For a set of 10 crystals of space group P3m1 that contain selenium, the task is to find one with a volume per atom of 21.9 Å³, within 0.4 Å³. Candidates are calculated one by one with PET-OMat-S in UPET.

Below, the table lists the mean atomic mass of each candidate, which is already known.

```
candidate    mean atomic mass (u)
Hg6Se5S                     135.9
ZnCd2SeS2                    72.2
PdTeSe                      104.3
MgHg5Te3Se3                 137.2
MnZnTeSe                     81.7
Zn2SeS                       60.4
Cd6Se5S                      91.8
NaCu4SeS3                    50.3
Cd3TeSeS                     96.0
Zn6Se5S                      68.3
```

Among crystals of space group P3m1 that contain selenium, a higher mean atomic mass has mostly come with a larger volume per atom in earlier results. The search used this to decide which candidate to try.

1. The first candidate is Cd6Se5S, and its volume per atom comes out as 29.3 Å³.
2. The value lies above the target. The next candidate, NaCu4SeS3, has a lower mean atomic mass of 50.3 u and gives 17.7 Å³.
3. A straight line through the last two results puts the target at a mean atomic mass of about 65.3 u. Of the remaining candidates, Zn6Se5S comes nearest (68.3 u), and it gives 23.1 Å³.
4. A linear estimate from the last two results points to a mean atomic mass of about 64.3 u. The closest remaining candidate is Zn2SeS, with 60.4 u, which gives 21.9 Å³.

This crystal meets the target within the tolerance, which ended the search after four runs.